### Finding the biaxial strain in the (100) plane that gives V2H (C222) a chosen mean nearest-neighbour distance

Using PBE in VASP 6.6.1, we look for the biaxial strain in the (100) plane that brings the mean nearest-neighbour distance of V2H (C222) to 1.762 Å, with a tolerance of 0.001 Å. The available settings are limited to -2.4, -1.6, -0.8 and 0 %.

Starting at 0 %, the result is 1.788 Å. Our current value is too high, and stretching a crystal usually moves its atoms apart. The search therefore moves to -0.8 %, which gives 1.779 Å.

From a straight line through the previous two runs, the estimate is about -2.31 %. The next run is at -2.4 %, as near to it as we can get, giving 1.762 Å. This is close enough to the target, and no further runs are needed.